We calculate the electron affinity of 12 films that contain silicon one after another, with r2SCAN+rVV10 in the unnamed code, until one lands within 0.10 eV of 2.85 eV. From earlier calculations, the candidates have the following band gaps:

```
candidate	crystal structure	film	band gap (eV)
ZrSiO4(001)	I4_1/a	10.5 Å	4.558
ThHfSi2O8(100)	I-4m2	3.4 Å	4.198
MgSiO3(110)	Cmcm	5.2 Å	4.311
Y2Si2O7(110)	C2/m	10.7 Å	4.806
Si5C(100)	I-4m2	3.6 Å, H-capped	1.139
Si5Ge(11-20)	P3m1	3.9 Å, H-capped	2.366
Si2Ge(11-20)	P3m1	5.8 Å, H-capped	1.719
WSiC2(11-20)	P3m1	4.6 Å	0.318
Cs2SiF6(110)	Fm-3m	6.3 Å	7.407
Si3PbC4(11-20)	P3m1	8.1 Å	0.380
SiGeN2O(010)	Cm	6.0 Å	2.429
SiGe2Pb3C6(10-10)	P31m	5.2 Å	0.202
```

Among films that contain silicon, earlier results show that a larger band gap mostly goes with a smaller electron affinity. This guides the choice.

The first calculation treats Y2Si2O7(110) and yields 1.71 eV. The result falls short of the target. We move to a smaller band gap and pick Si5Ge(11-20) (2.366 eV), which gives 2.83 eV. This crystal meets the target of 2.85 eV. The search ends after two runs.